**Finding the share of Cd replaced by Hg that gives ZnCd3S4 (Amm2) the density I want**

The aim is to locate the share of Cd replaced by Hg for which the density of ZnCd3S4 (Amm2) comes to 6.492 g/cm³ within 0.100 g/cm³, using Stillinger-Weber in LAMMPS. The calculations can only be done at 0, 33.3, 66.7 and 100 %, not at values in between.

The first run, at 0 %, gives 4.686 g/cm³.

The first run used the setting at the very end of the range, and its result was too low, so the search continued with the settings on the only side left, beginning with 66.7 %. It gave 6.205 g/cm³.

The direction was right, but the step was too small. Going further, to 100 %, yields 6.954 g/cm³.

The search ends without a match. Between 66.7 % and 100 %, two adjacent settings, the result passes through 6.492 g/cm³, but neither falls within the tolerance. The nearer of the two is 66.7 %, giving 6.205 g/cm³, and a linear estimate places the target near 79 %.

All of the runs mentioned so far are collected below, in the order in which they were made.

```
share replaced (%)  density (g/cm³)
0                             4.686
66.7                          6.205
100                           6.954
```